The target is a density of 3.42 g/cm³ ± 0.01 g/cm³ for AlBN2 (R3m). The pressure is varied and each setting is evaluated with rev-vdW-DF2 in CP2K 2026.2. Calculations are available only at the following settings: 0, 2.5, 5 and 10 GPa.

The first setting, 2.5 GPa, yields 3.32 g/cm³.

The result so far is too low. Given that pressure raises the density, 10 GPa is chosen next and yields 3.42 g/cm³. With 3.42 g/cm³ at 10 GPa, the search ends after two runs.